Which strain along [1-100] under uniaxial stress puts the band gap of ZnSnO3 (R3c) where I want it

Using WC in SIESTA, I vary the strain along [1-100] under uniaxial stress until the band gap of ZnSnO3 (R3c) is 1.238 eV to within 0.010 eV. The structures are not relaxed at this level. I took them from an HSE06 relaxation done beforehand. The settings open to me are 0, +1.2, +2.4 and +3.6 %, and nothing else.

Starting at 0 %, I get 1.358 eV. My starting point was already at the end of the range, and the result there was too high. That leaves only one direction to go, so the next run was +2.4 %, which gave 1.265 eV.

Drawing a straight line through the last two points puts the target near +3.1 %. At +3.6 %, the nearest available, the result is 1.214 eV. No setting hits the target. +2.4 % and +3.6 % are neighbours, and 1.238 eV lies between their results, but neither is within tolerance. The closest is +3.6 % with 1.214 eV. A straight line between the two reaches 1.238 eV at about +3.0 %.